A scan over the biaxial strain in the (0001) plane to reach a wanted mean nearest-neighbour distance for TiMn2 (P6_3/mmc)

We want to find the biaxial strain in the (0001) plane that brings the mean nearest-neighbour distance of TiMn2 (P6_3/mmc) to 2.4325 Å, give or take 0.0020 Å, using PBEsol in GPAW. Runs can be done at -2.25, -1.5, -0.75 and 0 %, but not at any setting in between or beyond.

We start at 0 % and get 2.4453 Å. Physics helps here: stretching a crystal usually moves its atoms apart. As the current value is too high, we move to −0.75 %. The result is 2.4324 Å. That meets the target of 2.4325 Å. The search is complete after two runs.